To see at which strain along [0001] under uniaxial stress CaTiMoO6 (P312) attains a uniaxial stress of -1.776 GPa, within 0.200 GPa, we run a sequence of calculations with PBEsol in GPAW. It is worth stating the constraint explicitly: the only settings available for runs are -2, -1, +1 and +2 %.

Starting at +1 %, we find 0.924 GPa. The value so far is too high. Since more stretching needs more tensile stress, the next setting should lie on the side this indicates, and so we take -1 %, which gives -0.928 GPa. A linear estimate from the last two runs puts the target at roughly -1.9 %. The nearest setting is -2 %, which gives -1.882 GPa. The value at -2 %, -1.882 GPa, meets the target of -1.776 GPa, so we stop after three runs.

It helps to have the runs side by side, so here they are in the order in which they were performed.

| strain (%) | uniaxial stress (GPa) |
|---|---|
| 1 | 0.924 |
| -1 | -0.928 |
| -2 | -1.882 |